Task: find the pressure that brings the band gap of HfSiC2 (P6_3mc) to 2.08 eV. The result may deviate by 0.01 eV. We compute with GLLB-SC in GPAW. The structures used here come from a relaxation with PBEsol. We can run the calculation at 0, 2.5, 5, 7.5 and 10 GPa, and at no other setting.

First run: at 0 GPa, the value is 2.12 eV. An extreme setting was tried first. The value there is too high. Only one direction is left open. Setting 5 GPa is run next. It yields 2.04 eV. Draw a straight line through the last two points. It meets the target near 2.5 GPa. At 2.5 GPa, the closest setting, we get 2.08 eV. The result is close enough to 2.08 eV. No further run is needed.